**Finding the biaxial strain in the (0001) plane at which AlAgSeS (R3m) reaches a given mean nearest-neighbour distance**

We want to find the biaxial strain in the (0001) plane that brings the mean nearest-neighbour distance of AlAgSeS (R3m) to 2.316 Å, with a tolerance of 0.002 Å, using PBEsol calculations in the unnamed plane-wave code. Only the settings -3, -1.5, 0, +1.5 and +3 % are open to calculation, so the search proceeds over this list alone.

The first run, at +3 %, gives 2.338 Å.
So far the value is too high. Since stretching a crystal usually moves its atoms apart, the next setting should lie on the side that corrects this, and we therefore try 0 %, which gives 2.315 Å.
This falls within the tolerance, and with it the search ends after two runs in all.
To hit 2.316 Å exactly, interpolation between the runs suggests a setting of about +0.13 %.